The aim of this part of the work was to locate the share of Ba replaced by Sr for which the lattice parameter a of BaZrO3 (cubic perovskite) equals 4.197 Å within a tolerance of 0.003 Å. The calculations were carried out with PBE in VASP 6.6.1. Since runs are possible only at 0, 33.3, 66.7 and 100 %, the answer is restricted to these values.

The first calculation, at 100 %, gives 4.175 Å. With the first run at the edge of the range giving too low a value, the search could continue in one direction only, and the run at 66.7 % then gave 4.196 Å. This is close enough to the target of 4.197 Å to fall within the tolerance, which ended the search.